The task is to find, among 9 crystals of space group P1 that contain tin, one whose volume per atom is 23.41 Å³ within 0.60 Å³. Calculations use GFN1-xTB in tblite, one crystal at a time.

Each candidate's mean atomic mass is known beforehand, as listed below.

| candidate | mean atomic mass (u) |
|---|---|
| Si8GeSnC10 | 27 |
| SiSnC8 | 24 |
| Si8GeSn3 | 54 |
| Si6GeSn | 45 |
| Si10GeSnC8 | 28 |
| Si4GeSnN8 | 30 |
| Si4Ge6SnPb | 73 |
| Si3Ge5SnPb | 77 |
| Si5GeSn2 | 56 |

Among crystals of space group P1 that contain tin, a higher mean atomic mass has mostly gone with a larger volume per atom in earlier results, and the choice follows this.

The first candidate is Si3Ge5SnPb. Its volume per atom comes out at 25.42 Å³. Above the target. A lower mean atomic mass is tried with Si4Ge6SnPb (73 u), which gives 25.13 Å³. Joining the last two results by a straight line points to a mean atomic mass of about 49 u. Among the rest, Si6GeSn, at 45 u, is closest. Its result is 23.25 Å³. This is the crystal the search was for, and no further candidate is checked.